Si2GeSn (P-4m2): biaxial strain in the (001) plane required for a given mean nearest-neighbour distance

Task: find the biaxial strain in the (001) plane at which the mean nearest-neighbour distance of Si2GeSn (P-4m2) reaches 2.4685 Å, within 0.0020 Å. Calculations use PBEsol in GPAW. Only -2, -1, 0, +1 and +2 % are available as settings for the runs.

The initial calculation is made at 0 % and returns 2.4724 Å. Status: the value is too high. It is known that stretching a crystal usually moves its atoms apart. Setting −2 % lies on the side this indicates, and its result is 2.4518 Å.

Since the target falls between the values at −2 % and 0 %, −1 % is run next. Result: 2.4621 Å. The target of 2.4685 Å lies between the results for −1 % and 0 %, which are neighbouring settings, but neither result falls within tolerance. The closest is 0 %, at 2.4724 Å. Linear interpolation between the two reaches the target at about −0.4 %. The search ends without a matching setting.